Effective hole mass of WMoS4 (Pm) as a function of biaxial strain in the (001) plane

We search for the biaxial strain in the (001) plane that brings the effective hole mass of WMoS4 (Pm) to 0.636 mₑ. The tolerance is 0.004 mₑ. All runs use rev-vdW-DF2 in CP2K. The settings available for runs are 0, +0.75, +1.5 and +2.25 %, and no others.

First run: at 0 %, the value is 0.719 mₑ.

The first run at an extreme setting gave a value that was too high. This leaves settings on one side only. We therefore try +0.75 %. The result is 0.687 mₑ.

The last two runs, joined by a straight line, hit the target near +1.95 %. The closest available setting is +2.25 %, which gives 0.635 mₑ.

The result lies within the tolerance. No further runs are needed.

The table below lists all runs in the order they were made.

```
strain (%),hole mass (mₑ)
0,0.719
0.75,0.687
2.25,0.635
```